This entry follows a search among 11 crystals that contain zinc for a mean nearest-neighbour distance of 2.4621 Å, to within 0.0300 Å. Each candidate was calculated in turn with AM05 in VASP. For each candidate the mean atomic mass is already known. It is listed here.

| candidate | mean atomic mass (u) |
|---|---|
| Zn2SeS (P-4m2) | 60 |
| Mg3ZnTe4 (P-43m) | 81 |
| Zn3Sb2 (Pn-3m) | 88 |
| ZnNi (P4/mmm) | 62 |
| Y3Zn2Au (P4/mmm) | 99 |
| ZnNiPd2 (P4/mmm) | 84 |
| Y3Zn2Ag (P4/mmm) | 84 |
| ZnS (zinc blende) | 49 |
| CaZn2Si2 (P4/nmm) | 45 |
| Mn2ZnCoGe2 (P-6m2) | 63 |
| Y3Zn2Cu (P4/mmm) | 77 |

Among crystals that contain zinc, a higher mean atomic mass has mostly gone with a larger mean nearest-neighbour distance in earlier results, and the search uses this.

A first calculation for Zn3Sb2 yields a mean nearest-neighbour distance of 2.7094 Å.

Above the target, so the search turns to a lower mean atomic mass. For Y3Zn2Cu, with a mean atomic mass of 77 u, the result is 3.0114 Å.

The result for Y3Zn2Cu moved away from the target, against the rule of thumb, so the mean atomic mass is not all that matters. The search continues. Since the value is too high, the next candidate should have a lower mean atomic mass. That is ZnS, at 49 u, and it yields 2.3271 Å.

A linear estimate from the last two results points to a mean atomic mass near 55 u. The closest remaining candidate is Zn2SeS, at 60 u, which yields 2.3665 Å.

Since the value is too low, the next candidate should have a higher mean atomic mass. That is Mn2ZnCoGe2, at 63 u, and it yields 2.4339 Å.

The search is finished: this is the crystal that was sought, found after five runs.